**Setting the biaxial strain in the (0001) plane to hit a target mean nearest-neighbour distance for Al3Ga3SbAs5 (P3m1)**

The mean nearest-neighbour distance of Al3Ga3SbAs5 (P3m1) should come to 2.462 Å, within 0.001 Å. I searched for the biaxial strain in the (0001) plane that does this, using PBEsol in the unnamed code. We can only run it at -2, -1, 0, +1 and +2 %.

The first run, at 0 %, gave 2.466 Å. The value is too high. From physics, stretching a crystal usually moves its atoms apart. So the next run uses −2 %. The result is 2.450 Å.

The target lies between the results at −2 % and 0 %. So I tried −1 %, which lies between them. It gave 2.462 Å. This lies within the tolerance of the target. The search took three runs.